Given 13 crystals that contain germanium, we look for one whose mean nearest-neighbour distance equals 2.7121 Å within 0.0400 Å, calculating candidates one by one with PET-MAD-S 1.6 in UPET.

Known values of the mean atomic mass for the candidates are as follows.

| candidate | structure | mean atomic mass (u) |
|---|---|---|
| ZnCu2GeS4 | Ama2 | 49.2 |
| Nb3Ge | Cu3Au type | 87.8 |
| Ge4SnPb3 | Amm2 | 128.9 |
| MgGeSeS | R3m | 52.0 |
| TiGeO4 | Pnc2 | 30.7 |
| PdPtSiGe | Pmn2_1 | 100.6 |
| SiGe | Pmm2 | 50.4 |
| CsGeIBr2 | Amm2 | 98.4 |
| Si6Ge3Sn2C | Cm | 53.0 |
| Si4Ge2SnC3 | R3m | 41.2 |
| Si4GeSn | P3m1 | 50.6 |
| GeS | NiAs type | 52.3 |
| Ti2NbSi2Ge | P2/m | 52.9 |

The choice is guided by a trend seen in earlier results for crystals that contain germanium: a higher mean atomic mass mostly comes with a larger mean nearest-neighbour distance. A first calculation, for PdPtSiGe, yields a mean nearest-neighbour distance of 2.4723 Å. This is too low, so a crystal with a higher mean atomic mass is tried next: Ge4SnPb3, whose mean atomic mass is 128.9 u. It gives 2.7130 Å. This crystal is the one sought, and the search ends.